### Picking a crystal by its ionisation energy from among films that contain arsenic

Using PBE in GPAW with local orbitals, I searched 11 films that contain arsenic for an ionisation energy of 5.17 eV, within 0.03 eV, one calculation at a time.

Earlier calculations already give the band gap of each candidate, and I have collected them in the table below.

```
candidate        crystal structure    film  band gap (eV)
InAs(110)              zinc blende  13.1 Å           0.56
B2AsN(010)                    C2/m   6.5 Å           0.32
AlAs(10-10)               wurtzite  14.0 Å           1.50
MgSnAs2(110)                 I-42d   8.7 Å           0.86
As2Te2S(010)                  C2/m   3.9 Å           0.99
AlBAs2(11-20)                  R3m   9.3 Å           0.46
BeGeAsP(11-20)                 R3m   3.8 Å           1.23
Al2AsP(11-20)                 P3m1   6.0 Å           1.12
PbSbAsO6(11-20)               P312  10.4 Å           2.38
InAuAsCl(100)               Pmn2_1   4.1 Å           1.11
AlIn2AsP2(100)                Imm2   4.2 Å           1.96
```

Among films that contain arsenic, earlier results suggest that a larger band gap mostly goes with a higher ionisation energy. That gave me a way to choose. First up is AlIn2AsP2(100), with an ionisation energy of 5.40 eV. Since the value is too high, I chose AlAs(10-10), with a band gap of 1.50 eV, which is smaller. The result is 5.19 eV. So this is the crystal the search was meant to find.